I searched 11 crystals that contain sodium for one with a band gap of 4.7 eV, allowing 0.2 eV either way. The band gap of each candidate came from a separate PBEsol calculation in Elk. The crystal structures themselves had been relaxed beforehand with a different method, PBE.

The table below gives the mean atomic mass of each candidate, which was known in advance.

| candidate | mean atomic mass (u) |
|---|---|
| NaIn (CsCl type) | 68.91 |
| NaTaO3 (cubic perovskite) | 50.39 |
| NaCl (rock salt) | 29.22 |
| KNa (CsCl type) | 31.04 |
| CsNaS (P4/nmm) | 62.65 |
| NaTl (Fd-3m) | 113.69 |
| Na3BrCl2 (P-6m2) | 36.63 |
| NaYF4 (R-3m) | 31.31 |
| Na2HgO2 (I4/mmm) | 55.71 |
| NaLuBiI (P4/mmm) | 133.46 |
| Cs2Na2TeS (P4mm) | 78.58 |

Among crystals that contain sodium, a higher mean atomic mass has mostly gone with a smaller band gap in earlier results. I used that to guide the choice.

The search begins with Na2HgO2. Its band gap is 1.6 eV. Too low, so the next choice is a crystal whose mean atomic mass is lower. That is NaCl, at 29.22 u, and it comes out at 4.8 eV. This crystal is the answer, since its result is within the tolerance of the target.